For MnTe (I-4m2), I searched for the pressure that gives a maximum atomic spin moment of 4.124 μB within 0.007 μB, using r2SCAN in VASP. The input structures are PBEsol-relaxed. The setting can only take the values 0, 1.5, 3 and 6 GPa.

A first run at 0 GPa yields 4.276 μB.

Too high at the extreme setting means the remaining settings are all on one side. The next run uses 3 GPa and returns 4.202 μB.

Fitting a line through the last two results puts the target near 6.2 GPa. I ran the nearest setting, 6 GPa: 4.128 μB.

That is close enough to 4.124 μB to be within the tolerance, so no further runs are needed.